Which strain along [11-20] under uniaxial stress gives SiC (R3m) a uniaxial stress of 5.69 GPa, to within 0.70 GPa? PBEsol runs in Quantum ESPRESSO settle this. The accessible settings are limited to -1.6, -0.8, +0.8 and +1.6 %.

A first run at +0.8 % yields 3.66 GPa. The result so far is too low. As more stretching needs more tensile stress, the search moves to +1.6 %, which yields 7.17 GPa. Neither +0.8 % nor +1.6 %, which are neighbours, gives a result within the tolerance of the target, although 5.69 GPa lies between their results. The best is +1.6 % at 7.17 GPa. Interpolating linearly gives about +1.26 % for the target.